### Finding a wanted effective hole mass among crystals that contain indium

Using revPBE in GPAW, I calculate the effective hole mass of one candidate at a time until one of 14 crystals that contain indium reaches 1.922 mₑ, within 0.060 mₑ.

For each candidate, the band gap is known from earlier calculations and is given here.

| candidate | structure | band gap (eV) |
|---|---|---|
| LiInTe2 | P-4m2 | 0.855 |
| In2HgS4 | spinel | 0.365 |
| GaInO3 | R3c | 1.368 |
| ZnIn2S4 | spinel | 1.105 |
| YSc2InN4 | P4mm | 0.510 |
| Al2GaInO6 | R3 | 2.872 |
| ScInO3 | R3c | 2.728 |
| Al2GaInN4 | P3m1 | 1.130 |
| AlGaInP3 | Imm2 | 1.339 |
| InBN2 | P3m1 | 0.769 |
| AlInO3 | R-3c | 1.970 |
| ScInN2 | R-3m | 1.903 |
| ZnIn4HgS8 | F-43m | 0.690 |
| AlGaInN3 | Imm2 | 1.119 |

Earlier results for crystals that contain indium show that those with a larger band gap mostly have a larger effective hole mass. I use this to guide my choice. The first candidate is InBN2. Its effective hole mass comes out as 0.339 mₑ. That is too low, so I turn to a crystal with a larger band gap: ScInO3, whose band gap is 2.728 eV. It gives 1.894 mₑ. So this is the crystal the search was after, and I stop here.